Which of 12 elemental crystals has a Debye temperature of 2204.07 K, within 20.00 K? To answer this, we calculated the Debye temperature of the candidates one at a time, with rVV10 in VASP.

Earlier calculations have already given the volume per atom for every candidate, and these values are collected in the following table.

| candidate | structure | volume per atom (Å³) |
|---|---|---|
| Re | fcc | 15.4 |
| C | diamond | 5.8 |
| Ni | fcc | 11.1 |
| Pd | fcc | 15.8 |
| Tc | fcc | 14.9 |
| Al | fcc | 16.4 |
| Ag | fcc | 18.1 |
| Cu | fcc | 12.2 |
| Au | fcc | 18.7 |
| Si | diamond | 20.6 |
| Sn | diamond | 37.4 |
| Pt | fcc | 16.3 |

For elemental crystals, previous results indicate that the Debye temperature tends to be lower where the volume per atom is larger, and the choice of the next candidate followed this trend. Our starting point was Au, for which the calculation gave 123.12 K. This is too low, so we turned next to a crystal with a smaller volume per atom, namely C, whose volume per atom is 5.8 Å³. It gave 2203.10 K. With this result the sought crystal had been found, and no further candidates were examined.